We look for the share of Ti replaced by Hf at which Ti3VO8 (Cm) has a lattice parameter a of 12.6267 Å. A deviation of up to 0.0300 Å is accepted. Each run is a PBE calculation with VASP. Runs can be done at 0, 33.3, 66.7 and 100 % and nowhere else. Any answer has to come from one of these settings.

We start at 100 %. The result is 12.9843 Å. Run one sat at the edge of the available settings. The value it gave was too high. So the search can only move one way from here. Next up is 33.3 %, which gives 12.5737 Å. The runs at 33.3 % and 100 % lie on either side of the target. A run at 66.7 %, between them, gives 12.7145 Å. None of the available settings hits the target of 12.6267 Å. It sits between the results for the adjacent settings 33.3 % and 66.7 %. Both are outside the tolerance. Of the two, 33.3 % is closer, with 12.5737 Å. Linear interpolation reaches the target at about 46 %.

This table gathers all runs described so far. Each row is one run, in order.

```
share replaced (%)    a (Å)
100                 12.9843
33.3                12.5737
66.7                12.7145
```